**Determination of the biaxial strain in the (100) plane at which BiSBr (Pnma) attains a prescribed strain normal to the plane**

Runs at different values of the biaxial strain in the (100) plane were performed with PET-OMat-S+D3(BJ) in UPET in order to bring the strain normal to the plane of BiSBr (Pnma) to 2.50 %, within 0.20 %. The settings accessible to the calculations are restricted to -3, -1.5, +1.5 and +3 %.

The search is started at +1.5 %, which yields -1.30 %. Because a crystal that is stretched in a plane usually gets thinner across it, and the current value is too low, the search was moved to -3 %. There, 2.43 % was obtained. This result meets the target within the tolerance. The search was accordingly concluded, two runs having been made in all.